## Matching a target band gap within a set of crystals that contain selenium

Our question is which of 9 crystals that contain selenium has a band gap of 1.16 eV, allowing a tolerance of 0.07 eV. We calculate the band gap with evGW0@PBEsol in VASP 6.6.1, one candidate after another. It is important to know that the atomic positions and cell shapes came from an earlier relaxation with r2SCAN. The table below gives the mean atomic mass of each candidate, a value we already know before the search begins.

```
candidate,mean atomic mass (u)
ZnSe (zinc blende),72.2
Ge3Se4O2 (P1),62.9
Zn2AlAgSe4 (I-42m),72.7
Ga4SiGeSe2 (I-4),67.2
Zn2AlAgSeS3 (Cm),55.1
GaSe (Pnnm),74.3
Zn2SeS (I-42d),60.4
Ge3Te2Se (P-3m1),92.0
Ga2SiSe (I-42d),61.6
```

To choose among the candidates, we rely on earlier results for crystals that contain selenium. In those, a higher mean atomic mass has mostly been accompanied by a smaller band gap.

1. Our first choice is ZnSe. Its band gap turns out to be 2.52 eV.
2. This is too high, so we next try a crystal with a higher mean atomic mass: Ge3Te2Se, whose mean atomic mass is 92.0 u. It gives 0.29 eV.
3. Since the result is too low, the next candidate should have a lower mean atomic mass. GaSe, at 74.3 u, gives 2.15 eV.

At this point the search has come to an end without a match. Judging from the results so far and the rule that guided the search, the crystal we are looking for should have a mean atomic mass between 74.3 u and 92.0 u. However, none of the candidates we have not yet tried falls in that range, so there is nothing left to test. The closest result we obtained was that of Ge3Te2Se, at 0.29 eV, after three runs in total.